GaInSe2 (R3m): adjusting the biaxial strain in the (0001) plane to set the volume per atom

The question is at which biaxial strain in the (0001) plane the volume per atom of GaInSe2 (R3m) reaches 27.3 Å³, within 0.1 Å³. I answered it with PBE+D3(BJ) calculations in VASP 6.6.1. Only -1, 0, +1 and +2 % are available as settings for the runs.

The first run, at 0 %, gives 26.7 Å³.

So far the value is too low. The next setting follows from the fact that stretching a crystal usually gives it more volume, which points to +1 %. Its result is 27.0 Å³.

Drawing a straight line through the last two results gives roughly +2.0 %. The next run is at +2 %, the nearest available setting, and gives 27.4 Å³.

The value is acceptably close to 27.3 Å³, so no further runs are needed.